The aim was to find the thickness of a film with (100) faces at which the density of states near the Fermi level of YRu2P2 (I4/mmm) came to 0.749 states/eV per atom, within 0.010 states/eV per atom. The runs used PBEsol in VASP. Only a fixed set of settings was available for the simulations: 4, 6, 8 and 10 Å.

The search began at 8 Å, which gave 0.566 states/eV per atom. The value was below the target, but one run gave no direction, so the next was made at 4 Å, giving 0.756 states/eV per atom. With that, the target of 0.749 states/eV per atom was met, and the search stopped.